Our goal is a maximum zone-centre phonon frequency without LO shift of 871.18 cm⁻¹, within 20.00 cm⁻¹, and the candidates are 11 crystals of space group P4/mmm. Each is calculated separately with PET-OMat-S using UPET.

The following table gives the known mean atomic mass of each candidate.

```
candidate     mean atomic mass (u)
In4AgAu                        127
Nb5Cr4W                         86
AlNi6Pt                         72
LaYTi2O6                        42
SrZnO2                          46
Ba2TaAlO6                       58
InNi2Sb                         88
Ca4Sc2Mn2O11                    28
Ir2SiGe                        121
Al7Pb                           50
MgPbBi2                        162
```

Among crystals of space group P4/mmm, a higher mean atomic mass has mostly gone together with a lower maximum zone-centre phonon frequency without LO shift in earlier results, and the search uses this to decide which candidate to try.

Our first calculation is for AlNi6Pt, and it returns a maximum zone-centre phonon frequency without LO shift of 322.12 cm⁻¹.

Because the last value is too low, the next candidate should have a lower mean atomic mass. Ca4Sc2Mn2O11, at 28 u, is chosen and yields 879.25 cm⁻¹.

This is within the tolerance around the target of 871.18 cm⁻¹, so the crystal sought has been found.